# Screening crystals of space group C222_1 for a target transverse speed of sound

Which of 9 crystals of space group C222_1 has a transverse speed of sound of 4.76 km/s, to within 0.06 km/s? I answer it with PBEsol in the unnamed plane-wave code, one candidate after another.

Earlier calculations give the mean nearest-neighbour distance for each candidate, listed below.

| candidate | mean nearest-neighbour distance (Å) |
|---|---|
| AlPO4 | 1.569 |
| GaPO4 | 1.589 |
| SiCO4 | 1.423 |
| AlGa2AsP2 | 2.376 |
| NaLiAl2Se4 | 2.452 |
| NaLiAl2S4 | 2.321 |
| SnSiO4 | 1.685 |
| AlIn2Sb3 | 2.721 |
| AlGa2Sb3 | 2.649 |

Earlier results for crystals of space group C222_1 show that those with a larger mean nearest-neighbour distance mostly have a lower transverse speed of sound, and I use that to guide the choice. AlGa2AsP2 goes first, at 3.44 km/s. That is too low, so I take a crystal with a smaller mean nearest-neighbour distance next: SnSiO4, whose mean nearest-neighbour distance is 1.685 Å. It gives 2.11 km/s. SnSiO4 breaks the rule of thumb and lands further from the target. The mean nearest-neighbour distance is only part of it. Since the result lies below the target, I pick SiCO4, whose mean nearest-neighbour distance is smaller at 1.423 Å. It gives 4.75 km/s. That is within the tolerance, so this is the crystal the search was for.